The question was at which pressure the mean nearest-neighbour distance of LaYGa2O6 (R32) reached 2.042 Å, within 0.002 Å. We answered it with MACE-MPA-0 calculations in MACE 0.3.16. We could run the calculations at 0, 5, 10 and 15 GPa and at no other settings.

The first run was at 15 GPa. It gave 2.013 Å.

The current value was too low. The next step followed from the fact that pressure usually brings the atoms closer together. We chose 5 GPa. It gave 2.042 Å.

That met the tolerance. The search was over after two runs.